A screen of crystals of three elements by volume per atom

Among 12 crystals of three elements, we look for one with a volume per atom of 23.6 Å³, within 0.8 Å³, calculating each candidate separately with r2SCAN+D4+SOC in the unnamed code. Already available for all candidates is the mean atomic mass, shown in the table.

```
candidate,mean atomic mass (u)
Zn2BiBr (R3m),104.91
Zn2PCl (P3m1),49.30
LuHO2 (Pmn2_1),51.99
CdH6C2 (P2_1/c),15.83
SbAsTe3 (C2/m),115.90
BiAsTe3 (C2/m),133.34
Zn2AsBr (R3m),71.40
AsPTe3 (C2/m),97.74
AlHO2 (Pmn2_1),15.00
Zn2PBr (P3m1),60.41
H9C14I (Pnma),12.67
Sb2TeSe2 (R3m),105.81
```

Earlier results for crystals of three elements show that those with a higher mean atomic mass mostly have a larger volume per atom. This guides the choice of candidates. We start with SbAsTe3, which gives 31.0 Å³. This is too high, so a crystal with a lower mean atomic mass is tried next: Zn2AsBr, whose mean atomic mass is 71.40 u. It gives 25.0 Å³. Next comes Zn2PBr, whose mean atomic mass of 60.41 u is closest to the linear estimate of 61.02 u. Its result is 23.5 Å³. This crystal is the one that was looked for, and the search ends here.